## Searching tellurium-doped crystals that contain bismuth for a wanted change in volume per atom

We looked for a crystal among 8 tellurium-doped crystals that contain bismuth whose change in volume per atom is 0.9 %, with a tolerance of 0.1 %. Each candidate was calculated in turn with PBEsol in VASP 6.6.1.

For each candidate, the distance to the site's neighbours is known from previous calculations:

```
candidate   crystal structure                                                             defect  mean distance to neighbours (Å)
K3Bi                 P6_3/mmc                                         Te-doped, cell of 24 atoms                             3.86
Na3Bi                   Fm-3m                                         Te-doped, cell of 32 atoms                             3.29
MgCuBi           half-Heusler                                         Te-doped, cell of 24 atoms                             2.73
BaMg2Bi2                P-3m1                                         Te-doped, cell of 30 atoms                             2.99
CaMg2Bi2                P-3m1                                         Te-doped, cell of 30 atoms                             3.12
LuNiBi                  I-4m2  Te-doped, −1% biaxial strain in the (001) plane, cell of 24 atoms                             2.66
Cs2AgBiBr6              Fm-3m                                         Te-doped, cell of 30 atoms                             2.81
Bi2Se                I4_1/amd                                         Te-doped, cell of 24 atoms                             3.10
```

Previous results for tellurium-doped crystals that contain bismuth suggest that the distance to the site's neighbours and the change in volume per atom tend to rise together: a larger distance to the site's neighbours mostly means a larger change in volume per atom. We let this guide our choice.

First we calculated Te-doped K3Bi: 1.1 %. The result is too high. Te-doped Na3Bi, with a distance to the site's neighbours of 3.29 Å, is a candidate with a smaller distance to the site's neighbours, and it gives 0.9 %. This crystal fits the target of 0.9 %, and the search ends after two runs.